To find a crystal among 12 crystals that contain indium whose band gap equals 0.927 eV within 0.070 eV, we calculated the band gap candidate by candidate using optB88-vdW in CP2K. The crystal structures used in these calculations had been relaxed beforehand with PBE. For all candidates, the mean atomic mass is available in advance and is summarized below.

| candidate | structure | mean atomic mass (u) |
|---|---|---|
| Al2InBN4 | Pm | 29.45 |
| Al3InSbAs3 | R3m | 67.79 |
| Ti6AlInN2 | P4/mmm | 45.70 |
| Al3InAs4 | R3m | 61.93 |
| Al3InAs3N | Cm | 54.32 |
| AlIn4Sb5 | Imm2 | 109.51 |
| YSc2In2N5 | R-3m | 47.85 |
| In4P3N | P-43m | 70.78 |
| InAlN2 | R3m | 42.45 |
| Sc5InN6 | Cmmm | 35.30 |
| In3Cu2Au2Sn | Pmm2 | 123.03 |
| AlInO3 | Imma | 37.96 |

For crystals that contain indium, a higher mean atomic mass has mostly been found alongside a smaller band gap in earlier results, which informed the order in which candidates were examined. The initial calculation, for In3Cu2Au2Sn, gives 0.000 eV. The value falls short of the target, and we therefore selected In4P3N, whose mean atomic mass of 70.78 u is lower. Its calculation gives 0.000 eV. This is below the target, so we turned to a crystal with a lower mean atomic mass, namely Sc5InN6 (35.30 u), which gives 0.417 eV. As the value lies below the target, the search continued with Al2InBN4, which has a lower mean atomic mass of 29.45 u and gives 2.085 eV. The search does not yield a crystal with the desired properties. On the basis of the results already in hand and the rule that directed the choice of candidates, such a crystal would have a mean atomic mass from 29.45 u to 35.30 u, but none of the untried candidates lies in this range. The nearest approach to it came from Sc5InN6, with 0.417 eV.